# Looking through crystals of two elements for the right entropy at 298 K

We have 10 crystals of two elements and want one whose entropy at 298 K is 43.4 J/(K·mol of atoms), give or take 0.8 J/(K·mol of atoms). The entropy at 298 K is calculated with UPET at the PET-OMAD-S level, one crystal at a time. From earlier calculations we already know the volume per atom of each candidate:

```
candidate     structure  volume per atom (Å³)
BaSe3           P-42_1m                27.123
VW            CsCl type                14.213
BaTe          rock salt                41.866
AuSb2              Pa-3                24.755
Na2S       antifluorite                22.962
CuBr           wurtzite                21.802
TaC           rock salt                10.941
TaW2             I4/mmm                16.289
MgTe           wurtzite                33.337
SiS2                 Cc                22.932
```

Earlier results for crystals of two elements show that those with a larger volume per atom mostly have a higher entropy at 298 K. We use this to guide our choice. First, VW: the calculation gives 29.5 J/(K·mol of atoms). That falls short of the target, so we choose a candidate with a larger volume per atom, namely BaSe3 at 27.123 Å³. The calculation gives 43.7 J/(K·mol of atoms). That is close enough to the target of 43.4 J/(K·mol of atoms), so the search ends with this crystal.